Finding the share of Se replaced by Te at which ZrSeS (single layer) reaches a chosen lattice parameter a

The aim here is to find the share of Se replaced by Te at which the lattice parameter a of ZrSeS (single layer) reaches 3.718 Å, within 0.004 Å. This is done with calculations using PBEsol in Quantum ESPRESSO 7.5. Calculations can only be carried out at the following settings: 0, 25, 50 and 75 %.

The search starts at 50 %, where the result is 3.726 Å.

This is higher than the target. To see which direction helps, a second run is made at 75 %, with a result of 3.737 Å.

Drawing a straight line through the last two results puts the target at about 32 %. The closest available setting is 25 %, and there the value is 3.707 Å.

The search ends without a match. The results for 25 % and 50 % bracket the target of 3.718 Å, but both are outside the tolerance, and there is no setting between them. The nearest result is 3.726 Å, from 50 %. Drawing a straight line between the two results gives an estimate of about 39 % for the target.